For Cs2NaBiF6 (Fm-3m), the aim is to find the pressure at which the minimum direct gap becomes 5.42 eV, within 0.02 eV. This was done with PBEsol, using the unnamed plane-wave code. I should say that runs are possible at -2, -1, 0, 0.3, 0.7, 1.5, 3, 7.5 and 10 GPa and at nothing in between.

Starting at 0 GPa, the result was 5.16 eV.

That is too low, and from one run alone it isn't clear which way to go, so the second run was at 0.3 GPa. It gave 5.17 eV.

Going by a straight line through the last two points, the target should be reached near 7.80 GPa. The nearest available setting, 7.5 GPa, gave 5.37 eV.

Drawing a straight line through the last two results puts the target at roughly 9.30 GPa. The closest setting I could use was 10 GPa, and it gave 5.41 eV.

This result is close enough to 5.42 eV, so no further runs are needed. The search took four runs in total.